We search for the biaxial strain in the (001) plane that gives TiO2 (rutile) an in-plane stress of 2.87 GPa within 0.70 GPa. The in-plane stress is calculated with Buckingham in LAMMPS. Only the settings -1.5, -0.75, +0.75 and +1.5 % are available for calculation.

The first run, at -1.5 %, gives -7.20 GPa. The last result was too low. The relevant physical fact is that more stretching needs more tensile stress. Accordingly, +0.75 % was chosen next. This run gave 3.31 GPa. This is within the tolerance. The search is complete. Interpolating between the runs, the exact target of 2.87 GPa lies at about +0.656 %.